At which biaxial strain in the (0001) plane does the minimum optical phonon frequency of LiCuS (P6_3/mmc) come to 47.68 cm⁻¹, within 0.50 cm⁻¹? PBE calculations in the unnamed code were used to find out. No runs could be made outside the settings 0, +1, +2 and +3 %.

At 0 %, the initial run yielded 49.12 cm⁻¹.

The search started from an end setting, where the value was found to be too high. This left settings on one side only. +1 % followed and yielded 47.83 cm⁻¹. The tolerance was met, and the search ended here.